**Finding the share of O replaced by N that gives CaSb2O6 (P-31m) a chosen gap between filled and empty levels**

In this part I wanted to find out at which share of O replaced by N the gap between filled and empty levels of CaSb2O6 (P-31m) reaches 1.05 eV, within 0.08 eV. To answer this I ran calculations with PBE in the unnamed code. Only 0, 2.08, 4.17 and 16.67 % could be used as settings in my runs.

The first calculation was at 4.17 %, and the result was 1.39 eV. With the value too high and only one point so far, I needed a second run to see the trend. At 0 % I got 2.72 eV. I had moved in the wrong direction, so my next run was at 16.67 %, on the other side. The result was 1.08 eV. Because this result is within the tolerance of the target, I did not need any further runs.